### The mean nearest-neighbour distance across crystals of space group P3m1 and how to hit a target

We search 13 crystals of space group P3m1 for a mean nearest-neighbour distance of 2.1036 Å, within 0.0300 Å, calculating one candidate after another with r2SCAN as implemented in VASP.

Each candidate's mean atomic mass is known in advance, as the following table shows.

\begin{tabular}{lr}
\hline
candidate & mean atomic mass (u) \\
\hline
Al2BN3 & 17.8 \\
MgZnCdTe3 & 97.5 \\
NaAgCl2 & 50.4 \\
Ga5BP2N4 & 39.8 \\
Y2AlInN4 & 47.0 \\
MgHgTe2 & 120.0 \\
VGe2B & 51.8 \\
TiCoN2 & 33.7 \\
B3Sb2As & 58.5 \\
GaB2SbP2 & 45.8 \\
Ga4Sb2AsP & 78.5 \\
Ni2AuPtSi2 & 94.3 \\
Ge5C3 & 49.9 \\
\hline
\end{tabular}

The choice is guided by earlier results for crystals of space group P3m1: those whose mean atomic mass is higher mostly have a mean nearest-neighbour distance that is larger. We begin with MgHgTe2, whose mean nearest-neighbour distance comes out as 2.8141 Å. Since the result is above the target, the next candidate should have a lower mean atomic mass. We pick VGe2B (51.8 u), which gives 2.2008 Å. From a linear estimate based on the last two results, the target lies at a mean atomic mass of about 41.0 u. Among those left, Ga5BP2N4 is nearest (39.8 u) and gives 1.9268 Å. A straight line through the last two results puts the target at a mean atomic mass of about 47.5 u. Of the remaining candidates, Y2AlInN4 (47.0 u) comes closest, and it gives 2.0885 Å. It therefore matches the target of 2.1036 Å, and the search is complete.